# Tuning the lattice parameter a of Bi3SbSe6 (single layer) by share of Se replaced by S

We looked for the share of Se replaced by S at which Bi3SbSe6 (single layer) has a lattice parameter a of 3.9549 Å, to within 0.0020 Å, using PBEsol in GPAW 26.7.0. Runs were only possible at 0, 8.3, 41.7, 91.7 and 100 %.

At 0 %, the first calculation gave 4.0764 Å. After the first run at the end of the range gave too high a value, the only settings left were on one side of it. We ran 41.7 % next. The result was 4.0263 Å.

The step had been in the right direction but too small. A run further on, at 100 %, gave 3.9506 Å. The results at 41.7 % and 100 % bracketed the target. A run at 91.7 %, in between, gave 3.9612 Å. The search ended without a match. The target of 3.9549 Å lay between the results for 91.7 % and 100 %, which are adjacent settings, yet both missed the tolerance. 100 % came closest at 3.9506 Å. Linear interpolation put the target at about 96.6 %.